This search concerns Si2N2O (Cmc2_1): which share of Si replaced by Ge brings its lattice parameter a to 9.063 Å, within 0.020 Å? Each run is a calculation with SevenNet-0 in SevenNet 0.13.0. Only the settings 0, 25, 50, 75 and 100 % are available for runs.

The initial run at 0 % gives a value of 8.944 Å. Since the first run was made at an extreme setting and returned a value that was too low, the search can continue in one direction only. The next run used 50 % and gave 9.204 Å.

From a straight line through the last two points, about 23 % is expected to meet the target. The nearest setting is 25 %, and it gives 9.058 Å. The result lies within the tolerance of the target value, so the search is complete after three runs.